**Which biaxial strain in the (001) plane gives Zn3TeS2 (I-4m2) the minimum direct gap we want?**

The task is to find the biaxial strain in the (001) plane at which Zn3TeS2 (I-4m2) has a minimum direct gap of 0.86 eV, within 0.01 eV, using PW91 calculations in Quantum ESPRESSO. The atoms sit where a prior relaxation with PBE placed them. The calculations can only be run at a fixed set of settings: -4.5, -3, -1.5 and 0 %.

To begin with, a calculation at 0 % yields 1.03 eV. With the first run at a limit of the range and its value too high, the remaining candidates all lie on one side. Trying −1.5 % next gives 0.98 eV. By a linear estimate from the last two runs, the target lies near −5.1 %. The run at −4.5 %, the nearest setting available, gives 0.86 eV. This lands close enough to the target of 0.86 eV, and the search stops there.